Question: at which strain along [010] under uniaxial stress does the density of Pt2SiGe (Pmn2_1) reach 12.670 g/cm³, within 0.004 g/cm³? Calculations with PET-OMat-S in UPET answer it. The calculations can be done at -1.5, -0.75, 0, +0.75 and +1.5 % and at no other setting.

At 0 %, the first run gives 12.685 g/cm³. Because stretching a crystal usually lowers its density and the current value is too high, the next setting to try is +0.75 %. This yields 12.668 g/cm³. The result is close enough to the target 12.670 g/cm³. No further run is needed.